# Finding the biaxial strain in the (0001) plane that gives K2SnBiAsS6 (P3) a target band gap

At which biaxial strain in the (0001) plane does the band gap of K2SnBiAsS6 (P3) come to 1.398 eV, within 0.010 eV? We answer this with rSCAN calculations in GPAW 26.7.0. The structures come from a prior relaxation with r2SCAN. Runs are available at 0, +1, +2 and +3 % and at no other setting.

We start at 0 % and obtain 1.438 eV. With the first run at an end setting already too high, the search continues in the one direction left open. It tries +1 % and obtains 1.375 eV. Between 0 % and +1 %, two adjacent settings, the result passes through 1.398 eV. Neither setting comes within the tolerance, and the search ends here. +1 % lies closest with 1.375 eV. A straight line through both results meets the target at about +0.6 %.